At which thickness of a film with (11-20) faces does the surface energy of As (R-3m) reach 0.66 J/m², within 0.01 J/m²? We answer this with PBE calculations in GPAW. We pick the answer from 5.7, 9.5, 13.3 and 17.1 Å, because those are the only settings we can run.

The first run, at 9.5 Å, gives 0.60 J/m². This is too low, and one run does not show which way to go, so we try 17.1 Å next. It gives 0.68 J/m². We take 13.3 Å next, as the target lies between the values at 9.5 Å and 17.1 Å. This run gives 0.66 J/m². This lies within the tolerance, so the search stops here after three runs.

The table gives the full list of runs in the order in which they were made.

```
thickness (Å)  surface energy (J/m²)
9.5                             0.60
17.1                            0.68
13.3                            0.66
```